Which of these 10 crystals of space group P-3m1 that contain oxygen has a mean nearest-neighbour distance of 1.21 Å? We accept anything within 0.04 Å and check candidates one by one with MACE-MPA-0+D3(BJ) calculations in MACE 0.3.16. Here is the mean atomic mass of each candidate, known before the search starts.

| candidate | mean atomic mass (u) |
|---|---|
| LaTiO3 | 47.0 |
| LaIn2AsO6 | 53.9 |
| K3TaSb2O9 | 45.7 |
| MgH2O2 | 11.7 |
| CdH2O2 | 29.3 |
| BaSr2Ti3O9 | 40.0 |
| Sr3ZrTi2O9 | 39.6 |
| BaSr2Hf3O9 | 66.1 |
| BaSr2Zr3O9 | 48.7 |
| Ce2HfO6 | 61.6 |

We can use a trend from earlier results: among crystals of space group P-3m1 that contain oxygen, the mean atomic mass and the mean nearest-neighbour distance mostly rise together. So when the mean nearest-neighbour distance should be larger, we pick a candidate whose mean atomic mass is higher. We begin with LaTiO3. The calculation gives 2.15 Å. The result exceeds the target. The next choice, MgH2O2, has a lower mean atomic mass of 11.7 u and gives 1.20 Å. That settles it: this is the crystal we were looking for, found after two runs.